## Finding the biaxial strain in the (100) plane that gives ZrNb2N3 (Immm) a set volume per atom

Using BLYP in SIESTA, we searched for the biaxial strain in the (100) plane giving a volume per atom of 11.975 Å³ for ZrNb2N3 (Immm), to within 0.030 Å³. Runs were possible only at -2.4, -1.2, 0, +1.2 and +2.4 %.

Starting at 0 %, we obtained 11.789 Å³. So far the value had been too low. As stretching a crystal usually gives it more volume, the search continued at +2.4 %, where the result was 12.161 Å³. A linear estimate from the last two runs put the target near +1.2 %, so we ran at +1.2 %, the closest setting available. It gave 11.974 Å³. This was within the tolerance, and the search ended after three runs.